# Screening of crystals that contain rubidium for a given band gap

We sought the crystal among 13 crystals that contain rubidium whose band gap is 2.5 eV, within 0.2 eV. The band gap was calculated for one candidate at a time with PBEsol in CP2K 2026.2. The geometries come from an earlier relaxation with r2SCAN.

The mean atomic mass of each candidate is already known and is listed below.

| candidate | structure | mean atomic mass (u) |
|---|---|---|
| RbK2Cl3 | Immm | 45.0 |
| Rb2AgSbCl6 | Fm-3m | 61.3 |
| RbAuI3 | C2/m | 132.6 |
| Rb2TaNbO6 | Fm-3m | 54.1 |
| Rb2SnBr6 | Fm-3m | 85.5 |
| Rb8SiGeO8 | P1 | 50.7 |
| RbAuH2S2 | Pm | 58.1 |
| RbKNb2O6 | R3m | 40.6 |
| Rb3K3Bi2 | P-6m2 | 99.0 |
| Rb2Pd3Se4 | Fddd | 89.6 |
| Rb2Au2ICl5 | P1 | 86.9 |
| RbMgF3 | cubic perovskite | 33.4 |
| Rb3BrO | Pm-3m | 70.5 |

Earlier results for crystals that contain rubidium show that those with a higher mean atomic mass mostly have a smaller band gap. This trend guides the choice of candidates.

The first candidate was Rb3BrO, with a band gap of 0.3 eV. With the result below the target, we turned to RbKNb2O6, whose mean atomic mass of 40.6 u is lower. It yielded 2.4 eV. It is therefore the crystal that was looked for. The search required two runs.